Crystals that contain silver: a search by density of states near the Fermi level

Among 9 crystals that contain silver, which one has a density of states near the Fermi level of 0.98 states/eV per atom, within 0.02 states/eV per atom? I find out with vdW-DF calculations in SIESTA 5.4.2, one crystal at a time.

The table below lists the volume per atom of each candidate, taken from earlier calculations.

| candidate | structure | volume per atom (Å³) |
|---|---|---|
| LaCuAg | P-6m2 | 24.409 |
| LaAgAu | P-6m2 | 26.046 |
| LaNiAg | P-6m2 | 23.558 |
| AgAu | CsCl type | 18.907 |
| Al2CuAg | Cm | 16.319 |
| AgAu | R-3m | 18.791 |
| LiLaAg | P-6m2 | 26.063 |
| LaZnAg | P-6m2 | 25.278 |
| AgAu | WC type | 18.754 |

Among crystals that contain silver, earlier results show that a larger volume per atom mostly comes with a higher density of states near the Fermi level. So I use the volume per atom to decide which candidate to try.

Starting with LaNiAg, I find 0.72 states/eV per atom.

This is too low, so I take a crystal with a larger volume per atom next: LiLaAg, whose volume per atom is 26.063 Å³. It gives 0.97 states/eV per atom.

It matches the target of 0.98 states/eV per atom within the tolerance, so this is the crystal I was looking for.